The runs below search for the share of S replaced by Se that gives PbS (rock salt) a longitudinal speed of sound of 3.02 km/s, allowing 0.02 km/s either way. They were done with PET-OMAD-S in UPET 0.3.1. Calculations exist at 0, 25, 50, 75 and 100 %. Settings in between were not run.

The first setting tried is 25 %, and the result is 3.30 km/s. This is too high. With one run it is not yet clear which way to go, so a second run is made at 75 %. It gives 3.10 km/s.

A straight line through the last two runs reaches the target at about 95 %. The nearest available setting is 100 %, which gives 3.03 km/s. The result is within the tolerance, so the search stops here.